**The biaxial strain in the (10-10) plane at which LiOsO3 (R-3c) attains a chosen mean nearest-neighbour distance**

Using SIESTA with PBE, we looked for the biaxial strain in the (10-10) plane at which LiOsO3 (R-3c) attains a mean nearest-neighbour distance of 1.92 Å, accepting results within 0.01 Å. Runs are available at -1.5, 0, +1.5 and +3 % and at no other settings.

A first run at +3 % returns 1.96 Å.
The value so far is too high. Since stretching a crystal usually moves its atoms apart, the next run moved to 0 %, which gave 1.94 Å.
The result moved toward the target without reaching it, so the next run goes further, to -1.5 %. It yields 1.92 Å.
This is close enough to 1.92 Å to satisfy the tolerance, and the search stops at this point.